For SiSn (Cm), I'm looking for the biaxial strain in the (001) plane that gives a volume per atom of 27.31 Å³ ± 0.05 Å³, using PBEsol in VASP. The runs are limited to the following settings: -1, 0, +1 and +2 %.

Starting point 0 %, result 26.71 Å³. Stretching a crystal usually gives it more volume. Given that the value is too low, +2 % is the sensible next setting, and it gives 27.34 Å³. This one is inside the tolerance, and the search ends with two runs.